Selecting a crystal by effective electron mass from a set of crystals of space group Cm

Consider 13 crystals of space group Cm. Using PBE in VASP, we calculate the effective electron mass candidate by candidate until one reaches 0.32 mₑ within 0.01 mₑ. The table below lists, for each candidate, the band gap obtained in earlier calculations.

```
candidate,band gap (eV)
NaLiSi2Ge2N6,3.32
Mg2Cd3Te4S,1.12
MnZnCd2S4,0.76
Zn2Cd2HgSe4S,0.33
Zn3Al2GaTl3O12,0.65
Al2GaIn5As2P6,0.41
CsKH4SO5,3.79
Al2Ga2GeO8,2.73
MgZnPb2Te4,1.11
ScAlGa6In4N12,0.63
Al3Ga5As8,0.71
MgCdSn3Se5,0.38
MgPb4Se2S3,0.71
```

Earlier results give a useful hint here. For crystals of space group Cm, a larger band gap mostly goes together with a larger effective electron mass, so we can use the band gap of each candidate to guide the choice.

The first candidate is ScAlGa6In4N12, and its effective electron mass comes out as 0.11 mₑ. Since the result is too low, we choose Mg2Cd3Te4S, whose band gap of 1.12 eV is larger. The calculation gives 0.12 mₑ. This is too low, so we turn to a crystal with a larger band gap: Al2Ga2GeO8, whose band gap is 2.73 eV. It gives 0.32 mₑ. This time we obtain 0.32 mₑ for Al2Ga2GeO8, which meets the target after three runs.